## A search among crystals of space group P4/nmm that contain tellurium for a chosen band gap

Using PBE in GPAW, we calculate the band gap of 10 crystals of space group P4/nmm that contain tellurium one by one until a value of 2.46 eV, within 0.09 eV, is found. As a starting point, earlier calculations supply the volume per atom of each candidate, summarised below.

| candidate | volume per atom (Å³) |
|---|---|
| NaCuTe | 23.1 |
| NaAuTe | 25.9 |
| KLiTe | 30.3 |
| GaAuTe2 | 24.9 |
| ZrGeTe | 21.9 |
| RbCuTe | 30.3 |
| NaLiTe | 25.4 |
| CsNaTe | 45.9 |
| ZrSnTe | 24.5 |
| CuBiTeO | 20.0 |

For crystals of space group P4/nmm that contain tellurium, earlier results indicate that the band gap is mostly larger where the volume per atom is larger. The choice of candidates follows this trend.

Starting with ZrGeTe, we obtain a band gap of 0.00 eV.

The result lies below the target, and we therefore turn to a crystal with a larger volume per atom: KLiTe, whose volume per atom is 30.3 Å³. It gives 2.44 eV.

This is close enough to the target of 2.46 eV, so this is the crystal we set out to find.